The question is at which biaxial strain in the (100) plane the in-plane stress of FeCo2Ni (P4/mmm) reaches −1.97 GPa, within 0.20 GPa. It is answered by calculations with PET-OMat-S in UPET. At settings other than -1, -0.5, +0.5 and +1 %, no runs could be done.

A first run is made at +0.5 %. It gives 0.95 GPa.

The current result is too high, and more stretching needs more tensile stress. This fixes the side on which the next setting is chosen. At −1 % the calculation gives −1.95 GPa.

With this value the tolerance is met, and the search is complete.